### Picking one of the crystals of space group C222 by its band gap

Which of 10 crystals of space group C222 has a band gap of 5.25 eV, within 0.20 eV? To find out, we calculate the band gap for one candidate after another with PBE0 in VASP 6.6.1. The crystal structures used here had been relaxed beforehand with r2SCAN.

The following table lists the mean atomic mass of all candidates, which is already available.

```
candidate,mean atomic mass (u)
ZrHf2TiO8,52
Zr2HfTiO8,45
ZrHfTi2S8,52
ZrHfTi2Se8,83
In3As2P,88
Si2GeO6,25
AlIn2Sb3,104
ZrHfTi2O8,41
Al2Ga4P3N3,39
Zr3HfO8,48
```

The choice is guided by a pattern seen in earlier results for crystals of space group C222: a higher mean atomic mass mostly comes with a smaller band gap.

For Zr3HfO8, the first candidate, the calculation yields 6.40 eV. Because the result is too high, we choose ZrHf2TiO8 next, whose mean atomic mass of 52 u is higher. Its value is 5.31 eV. This crystal meets the tolerance, and the search closes after two runs.